At which strain along [010] under uniaxial stress does the volume per atom of Si11Ge (Pmm2) come to 20.94 Å³, within 0.02 Å³? We answer this with calculations using MACE-MPA-0 in MACE 0.3.16. Calculations were possible only at 0, +1, +2 and +3 %.

At 0 %, the first calculation gives 20.65 Å³. The value so far is too low. Since stretching a crystal usually gives it more volume, the next setting should lie on the side that corrects this, so we try +1 %, which gives 20.75 Å³.

A straight line through the last two runs reaches the target at about +2.9 %. The nearest available setting is +3 %, which gives 20.95 Å³. That is close enough to the target of 20.94 Å³, and the search stops after three runs.